At which share of Al replaced by Ga does the lattice parameter b of Al5InAs5P (Cm) reach 4.0890 Å, within 0.0006 Å? PET-OMat-S calculations in UPET answer this. The answer is limited to the computed settings, which are 0, 40, 60, 80 and 100 %.

At 80 %, the starting point, the result is 4.0914 Å.

The value lies above the target, and a probe at 60 % follows to find the direction. It returns 4.0890 Å. The result lies within the tolerance, and the search stops here.